The task was to find the share of Ge replaced by Si at which the lattice parameter a of SrGaGeH (P3m1) reached 4.1637 Å, within 0.0020 Å. This was determined with PET-OMAD-S calculations in UPET. Only the settings 0, 33.3, 66.7 and 100 % were available for runs.

At 100 %, the initial run yielded 4.1492 Å. The initial setting was at one end of the range, and the result was too low. All remaining candidates lay on one side of it. The next run used 33.3 % and gave 4.1812 Å. A straight line through the last two runs reached the target at about 70 %. The nearest available setting was 66.7 %, which gave 4.1651 Å. The search ended at 66.7 %, where 4.1651 Å met the target. It required three runs in all.